The ionisation energy of 8 films with (111) faces is calculated one candidate at a time, with PBE in SIESTA 5.4.2, until one reaches 4.83 eV within 0.20 eV.

Values of the band gap, taken from earlier calculations, are listed for all candidates.

| candidate | crystal structure | film | band gap (eV) |
|---|---|---|---|
| Na2Li8O5(111) | – | 13 Å, Na at the surface | 0.6 |
| PbF2(111) | fluorite | 6.9 Å | 4.5 |
| C(111) | diamond | 4.1 Å, H-capped | 3.9 |
| Si(111) | diamond | 9.5 Å, H-capped | 1.2 |
| Mg2Sn(111) | antifluorite | 15.7 Å | 0.2 |
| CdF2(111) | fluorite | 19.0 Å | 3.0 |
| Ge3H(111) | – | 10 Å, H-capped, H at the surface | 0.7 |
| Na2O(111) | antifluorite | 16.0 Å | 1.7 |

For films with (111) faces, earlier results link a larger band gap to a higher ionisation energy in most cases. The choice follows this rule. The first candidate is CdF2(111), with an ionisation energy of 8.02 eV. The value lies above the target, so Ge3H(111) is chosen for its smaller band gap, 0.7 eV. It yields 4.25 eV. Following a linear estimate, the target should lie at a band gap of about 1.1 eV. No remaining crystal is closer to this than Si(111), at 1.2 eV. Its result is 4.80 eV. That is close enough to the target, and this crystal is the one looked for.